What pressure gives SiC (R3m) the mean nearest-neighbour distance we want?

We want the pressure at which SiC (R3m) has a mean nearest-neighbour distance of 1.8883 Å, to within 0.0008 Å, and we find it with non-SCC DFTB calculations in DFTB+. Only 0, 1.5, 3 and 6 GPa are available as settings for the runs.

A first calculation at 0 GPa yields 1.8975 Å.

With the current value too high, we can use a simple physical fact. Pressure usually brings the atoms closer together. Following this, the search moves to 3 GPa and obtains 1.8886 Å.

With this result inside the tolerance, the search is complete after two runs.